### Searching crystals of three elements for a chosen band gap

Here we look for a crystal with a band gap of 1.39 eV, within 0.10 eV, among 13 crystals of three elements. One candidate at a time is calculated with PBEsol using the unnamed plane-wave code. Here is the mean nearest-neighbour distance of every candidate, taken from earlier calculations:

| candidate | mean nearest-neighbour distance (Å) |
|---|---|
| CaCu2Sn2 (C2/m) | 2.654 |
| CuAuTe2 (R-3m) | 2.744 |
| PtSn3P2 (P1) | 2.498 |
| Ti5AlSb2 (I4/mcm) | 2.689 |
| YAuO2 (R-3m) | 2.070 |
| Rb2PbO3 (Cmcm) | 2.316 |
| Nb3AsP2 (C2) | 2.525 |
| Zr3GeO8 (I-42m) | 1.945 |
| Ta2CoNi (Pmmm) | 2.658 |
| Mg5Se2S3 (R3m) | 2.471 |
| SnC3O8 (C2) | 1.421 |
| Ga3As2P (Imm2) | 2.388 |
| YNbO4 (P2_1) | 2.015 |

For crystals of three elements, earlier results show a common pattern: when the mean nearest-neighbour distance is larger, the band gap is mostly smaller. Let's use that to pick candidates.

First on the list is SnC3O8, which gives a band gap of 2.89 eV. Because the result is too high, we choose Zr3GeO8, whose mean nearest-neighbour distance of 1.945 Å is larger. Its result is 4.06 eV. Contrary to expectation, Zr3GeO8 moved the result away from the target. The mean nearest-neighbour distance alone does not decide the outcome, and the search goes on. Because the result is too high, we choose Ta2CoNi, whose mean nearest-neighbour distance of 2.658 Å is larger. Its result is 0.00 eV. From the last two results, a linear estimate points to a mean nearest-neighbour distance of roughly 2.414 Å. We try Ga3As2P, whose mean nearest-neighbour distance of 2.388 Å is nearest, and obtain 0.83 eV. Next, we draw a straight line through the last two results. It meets the target near a mean nearest-neighbour distance of 2.206 Å, so we take Rb2PbO3, the closest remaining candidate at 2.316 Å, and get 1.34 eV. This is the crystal we were looking for, so the search is finished.